The aim is to find the thickness of a film with (001) faces giving HfPdSi (Pnma) a surface energy of 2.145 J/m², accurate to 0.009 J/m². Each run is a PBE calculation in GPAW 26.7.0. We can run calculations at 3.8, 7.6, 11.4 and 15.2 Å and at no other settings.

We start at 7.6 Å, which gives 2.303 J/m².

Too high, then, and with one run there is no telling which direction helps. A run at 15.2 Å follows and yields 2.333 J/m².

The direction was wrong. A run on the other side, at 3.8 Å, gives 2.144 J/m².

This meets the target of 2.145 J/m² within the tolerance, so no further runs are needed.